Biaxial strain in the (0001) plane needed for a given density in MnBi2P2I2 (R-3m)

At which biaxial strain in the (0001) plane does MnBi2P2I2 (R-3m) reach a density of 6.76 g/cm³, within 0.01 g/cm³? Runs with rev-vdW-DF2 in VASP answer this. Runs are possible only at -1.5, -1, -0.5 and 0 %.

Run 1: -0.5 %, result 6.81 g/cm³. As stretching a crystal usually lowers its density, a value that is too high calls for a step toward 0 %. That run gives 6.76 g/cm³. Done: 6.76 g/cm³ at 0 %. Two runs in all.